We ask at which biaxial strain in the (11-20) plane the density of Sr6Li2SbAsO12 (R-3) reaches 4.95 g/cm³, within 0.01 g/cm³, and answer with PET-OMat-S calculations in UPET 0.3.1. The answer has to come from a fixed set of settings, because runs are possible only at -1.6, -0.8, 0, +0.8 and +1.6 %.

We start with 0 % and obtain 5.00 g/cm³. So far the result is too high. We know that stretching a crystal usually lowers its density. This points us to +1.6 %, and the run there gives 4.90 g/cm³.

A straight line through the last two runs reaches the target at about +0.80 %. The nearest available setting is +0.8 %, which gives 4.95 g/cm³. The result matches 4.95 g/cm³ within the tolerance, which ends the search.